The task is to find, among 15 crystals that contain silicon, one with a band gap of 5.9 eV, to within 0.2 eV. Each candidate is calculated separately with revPBE in VASP 6.6.1. The crystal structures were relaxed beforehand with PBEsol, a different method from the one used for the values here. For all candidates the mean atomic mass is known beforehand. The table below gives it.

```
candidate         mean atomic mass (u)
TiSi2 (Cmcm)                        35
In2SiGeO7 (Cm)                      40
ScInSiGeO7 (P1)                     34
SiGe (Iba2)                         50
Si3Ge3N8 (Pm)                       30
Si2GeC (R3m)                        35
TiSi3C4 (P3m1)                      23
SiO2 (C222_1)                       20
Ta2NiPtSi4 (Pm)                     91
LaScSi2O7 (C2)                      32
WSiGe (Cmmm)                        95
Si2C (Cm)                           23
SiGe (Imm2)                         50
SiC (P6_3mc)                        20
HfSiGe2O8 (Cmm2)                    40
```

To choose among the candidates, we use what earlier results for crystals that contain silicon show: a higher mean atomic mass mostly comes with a smaller band gap.

The search starts with Si2GeC, which gives 0.0 eV. Since the result lies below the target, we turn to a crystal with a lower mean atomic mass. This is SiO2, at 20 u, and it gives 5.8 eV. This crystal meets the target of 5.9 eV, and the search stops after two runs.